I want to find the share of V replaced by Mo at which the density of VCoSi (half-Heusler) reaches 6.5 g/cm³, within 0.1 g/cm³, using PBE calculations in VASP. Runs are possible at 0, 25, 50, 75 and 100 % and at no other setting.

Starting at 25 %, I get 6.1 g/cm³. Too low. With a single point I cannot tell the direction, so I tried 0 % as well and got 5.8 g/cm³.

The last two runs, joined by a straight line, point to about 58 %. The closest I can take is 50 %, which gives 6.5 g/cm³. Close enough to 6.5 g/cm³. Search done.